Target: a Fermi velocity of 3.9 ×10⁵ m/s, within 0.1 ×10⁵ m/s. Candidates: 8 crystals of space group Cmmm. Method: PBE+rVV10L in VASP 6.6.1, one candidate per run. Structural relaxation was done in advance, with PBE.

Candidates, with their mean atomic mass as already known:

| candidate | mean atomic mass (u) |
|---|---|
| TaMn | 117.9 |
| TaW | 182.4 |
| TiMo | 71.9 |
| TaMo | 138.4 |
| TiW | 115.9 |
| TaNb | 136.9 |
| TaRe | 183.6 |
| WMo | 139.9 |

Earlier results for crystals of space group Cmmm show that those with a higher mean atomic mass mostly have a higher Fermi velocity. This guides the choice of candidates.

1. The first candidate is TaMn. Its Fermi velocity comes out as 4.1 ×10⁵ m/s.
2. The value is too high. The candidate TiW has a lower mean atomic mass, 115.9 u, and its result is 4.0 ×10⁵ m/s.

With this result inside the tolerance, the crystal is identified and the search is complete after two runs.